**Dependence of the band gap of WSeS (single layer) on strain along a shortest lattice vector under uniaxial stress**

The aim was to find the strain along a shortest lattice vector under uniaxial stress at which the band gap of WSeS (single layer) reached 2.13 eV, within 0.01 eV. This was determined by calculations with HSE06@PBE in GPAW. These calculations were performed on structures relaxed in advance with PBE. Runs were possible only at the following settings: 0, +0.75, +1.5 and +2.25 %.

The first run, at 0 %, gave 2.18 eV. Because the opening run sat at an extreme of the range and its result exceeded the target, the search continued from the one side left open. Setting +0.75 % was tried next and yielded 2.13 eV. As this was within the tolerance, the search stopped at that point.